Searching crystals of two elements for a target mean nearest-neighbour distance

The task is to find, among 9 crystals of two elements, one with a mean nearest-neighbour distance of 2.3587 Å (within 0.0500 Å). Candidates are calculated one by one using r2SCAN in VASP. For guidance, here is the known mean atomic mass of each candidate.

| candidate | mean atomic mass (u) |
|---|---|
| ZrNi2 (cubic Laves) | 69.54 |
| OsSe2 (Pnnm) | 116.06 |
| BaSe (rock salt) | 108.15 |
| GaO (Immm) | 42.86 |
| Si5Ge7 (C2) | 54.07 |
| ZrHg3 (Cu3Au type) | 173.25 |
| TiO2 (P6_422) | 26.62 |
| MnPt (CsCl type) | 125.01 |
| MoS2 (rutile) | 53.36 |

For crystals of two elements, the mean atomic mass and the mean nearest-neighbour distance have mostly risen together in earlier results. So we pick candidates with that in mind.

We start with ZrNi2 and get 2.5854 Å. The result is too high. We move to GaO, whose mean atomic mass is lower at 42.86 u, and get 1.9546 Å. By a linear estimate, the target needs a mean atomic mass of about 59.95 u. Among the remaining crystals, Si5Ge7 is closest at 54.07 u. Its result is 2.4114 Å. The linear estimate is a mean atomic mass of about 52.78 u. MoS2, whose mean atomic mass is 53.36 u, comes nearest and gives 2.3815 Å. This crystal meets the target, and we stop.